The biaxial strain in the (001) plane is varied until the band gap of Sr2HfTiO6 (Amm2), calculated with r2SCAN in GPAW, lies within 0.007 eV of 2.919 eV. The choice is limited to -0.75, 0, +0.75 and +1.5 %, since runs are possible only there.

At 0 %, the first run gives 2.961 eV.

This is too high, and one run does not show which way to go, so a second run follows at +1.5 %. It gives 2.868 eV.

A straight line through the last two runs reaches the target at about +0.68 %. The nearest available setting, +0.75 %, gives 2.917 eV.

The result is within the tolerance, and no further run is needed.